In this example we search 10 crystals that contain silicon for a minimum direct gap of 1.9 eV, allowing 0.2 eV, and we calculate the minimum direct gap of one candidate at a time with HSE06 in VASP 6.6.1. The crystal structures used here had been relaxed beforehand with PBE. To steer the search we use the mean atomic mass, which is already known for every candidate, as shown in the table below.

| candidate | mean atomic mass (u) |
|---|---|
| SiO2 (Pna2_1) | 20.0 |
| Zr2SiGeO8 (I-4m2) | 34.3 |
| SiGe3 (P-3m1) | 61.5 |
| SiGe2Sn3O12 (P2) | 40.1 |
| CrSi2 (P6_422) | 36.1 |
| La2SiGeO7 (Cm) | 44.6 |
| TiSiO4 (P-6m2) | 23.3 |
| Si3PbO8 (Cmmm) | 35.0 |
| HfSiO4 (P-4m2) | 45.1 |
| SiO2 (I4_1/amd) | 20.0 |

Our choice is guided by earlier results for crystals that contain silicon, in which a higher mean atomic mass mostly went along with a smaller minimum direct gap.

1. For the first candidate, SiO2 (I4_1/amd), the minimum direct gap comes to 8.5 eV.
2. Since the result is too high, HfSiO4 comes next. Its mean atomic mass of 45.1 u is higher. The calculation gives 4.0 eV.
3. A linear estimate from the last two results places the target near a mean atomic mass of 56.8 u. Among those left, SiGe3 comes closest with 61.5 u, and the calculation gives 0.8 eV.

So the search comes to an end without finding the crystal. If the guiding rule holds, its mean atomic mass ought to lie between 45.1 u and 61.5 u, and the results gathered so far agree with that, but no candidate we have not yet tried has a mean atomic mass in this range. The closest value we obtained was 0.8 eV, for SiGe3.